At which strain along [010] under uniaxial stress would the mean nearest-neighbour distance of Sc2AlGaO6 (Cm) come to 1.9134 Å, within 0.0005 Å? This was determined by r2SCAN+D3(BJ)-ATM calculations in the unnamed code. Runs were possible only at the following settings: -3, -2, -1 and 0 %.

The search began at 0 %, which gave 1.9164 Å. The run left the value too high. As stretching a crystal usually moves its atoms apart, the setting was moved to -1 %, and the result was 1.9134 Å. The tolerance was met at this point, and the search ended.